### Screening of crystals that contain antimony by Debye temperature

One candidate at a time, PET-MAD-S 1.6 calculations in UPET are used to find which of 12 crystals that contain antimony reaches a Debye temperature of 235 K, to within 5 K.

From earlier calculations, the volume per atom is available for every candidate. These values are tabulated below.

| candidate | structure | volume per atom (Å³) |
|---|---|---|
| ZnCdSn2Sb4 | I-4 | 33.1 |
| In6Sb3As2P | Cm | 31.1 |
| Al2Ga2SbAs3 | R3m | 24.3 |
| Al4Sb3As | R3m | 27.8 |
| Al2Ga2InSb5 | R3m | 30.4 |
| La4SbP3 | Pm-3m | 29.3 |
| AlGaInSb3 | Cm | 31.0 |
| BaCd2Sb2 | P-3m1 | 32.7 |
| Al5InSb5As | Pm | 29.3 |
| Ga3Sb2As | Imm2 | 26.7 |
| In2SbP | P-4m2 | 30.1 |
| AlB3SbP3 | Amm2 | 15.2 |

Among crystals that contain antimony, earlier results indicate that a larger volume per atom mostly goes with a lower Debye temperature. The choice of candidates was guided by this.

First run, BaCd2Sb2: Debye temperature 185 K.

Below target, hence a candidate with a smaller volume per atom: Al2Ga2InSb5 (volume per atom 30.4 Å³) gives 239 K.

The crystal sought is therefore this one. No further candidates were examined.